Finding the strain along [0001] under uniaxial stress at which InAlN2 (R3m) reaches a set volume per atom

For InAlN2 (R3m), find the strain along [0001] under uniaxial stress at which the volume per atom comes to 13.273 Å³ within 0.010 Å³. Each run is a calculation with PBE in VASP 6.6.1. Only the following settings are available: -1.6, -0.8, 0, +0.8 and +1.6 %.

The first run, at +0.8 %, gives 13.333 Å³.

Here the value is too high. It is known that stretching a crystal usually gives it more volume, so 0 % is chosen next. The run gives 13.274 Å³.

Here the result meets the target of 13.273 Å³ within the tolerance, and the search is finished.